Using PET-MAD-S 1.6 in UPET 0.3.1, we calculate the density of ZnSnAsP (I2_12_12_1) at several settings of the biaxial strain in the (001) plane, looking for the one that gives 5.027 g/cm³ within 0.010 g/cm³. Runs are available at -2, -1, 0, +1 and +2 % and at no other settings.

The first run, at +2 %, gives 4.929 g/cm³. Our current value is too low. Because stretching a crystal usually lowers its density, the next run uses 0 %, and the result is 5.027 g/cm³. This is within the tolerance of the target, so the search ends here after two runs.